# Selecting from crystals that contain silicon by band gap

The question is which of 10 crystals that contain silicon reaches a band gap of 1.45 eV, within 0.06 eV. We answer it by calculating one candidate after the other with LDA in Elk 10.4.9. We did not relax the structures with the same method: that step had already been done with rev-vdW-DF2. Before any calculation, we already know the mean atomic mass of each candidate, as listed below.

```
candidate,structure,mean atomic mass (u)
GeSiC2,P-6m2,31.18
TiSiSe2,Pmm2,58.47
SiC,P-6m2,20.05
SiSe2,CdI2 type,62.01
TiSiS2,Pmm2,35.02
SiC,P6_3/mmc,20.05
Si2GeC,P-6m2,35.20
SiSe2,P6_3/mmc,62.01
SiSnC2,P-6m2,42.70
TiSiTe2,Pmm2,82.79
```

Among crystals that contain silicon, a higher mean atomic mass has mostly gone together with a smaller band gap in earlier results, and this guides our choice.

Our first candidate, TiSiTe2, has a band gap of 0.00 eV.

The result is below the target. We therefore try TiSiS2, with a lower mean atomic mass of 35.02 u, and obtain 0.00 eV.

Since we are below the target, we choose a crystal with a lower mean atomic mass. SiC (P-6m2), at 20.05 u, gives 1.58 eV.

The value lies above the target. Moving to a higher mean atomic mass, we calculate GeSiC2, whose mean atomic mass is 31.18 u, and get 1.42 eV.

This is the crystal we were looking for, and the search ends here after four runs.